For NbSe2 (P6_3/mmc), the number of layers is sought at which the work function comes to 5.858 eV, with a tolerance of 0.003 eV. Each run uses LDA as implemented in Quantum ESPRESSO 7.5. Before these calculations, all structures were relaxed with PBE+D3(BJ). The available runs are restricted to the settings 1, 2, 3 and 5 layers.

The first run, at 1 layer, gives 5.769 eV. Because the initial run was made at the extreme setting and its value was too low, the search could continue in one direction only. At 3 layers the value is 5.851 eV. The last step brought the result closer without reaching the target. A further step to 5 layers gives 5.858 eV. This lies within the tolerance, and the search is complete after three runs.

The following table summarises every run in the order in which it was carried out.

| layers | work function (eV) |
|---|---|
| 1 | 5.769 |
| 3 | 5.851 |
| 5 | 5.858 |